Task: find which of 9 crystals of space group R-3m had a mean nearest-neighbour distance of 1.758 Å, within 0.030 Å. The mean nearest-neighbour distance was calculated with WC in SIESTA, one candidate at a time. Known beforehand, the mean atomic mass of each candidate is listed below.

| candidate | mean atomic mass (u) |
|---|---|
| TiMo | 72 |
| B6P | 14 |
| CuCrO2 | 37 |
| Sr2BrN | 67 |
| LuTeF | 107 |
| ScZn2Al3O8 | 27 |
| LiCoSe2 | 56 |
| BaPbF6 | 57 |
| Y3AlN4 | 44 |

Previous results for crystals of space group R-3m had shown that the mean nearest-neighbour distance was mostly larger where the mean atomic mass was higher. This was used to pick candidates.

Started with CuCrO2, which gave 1.877 Å. The last result was above the target. Next was ScZn2Al3O8, chosen for its lower mean atomic mass of 27 u, and it gave 1.943 Å. Against the rule of thumb, the value for ScZn2Al3O8 moved further from the target. So the mean atomic mass was not the only factor, and the search continued. Result too high. Moved to a lower mean atomic mass with B6P (14 u): 1.778 Å. Its result lay within the tolerance, so this was the crystal looked for. The search ended after three runs.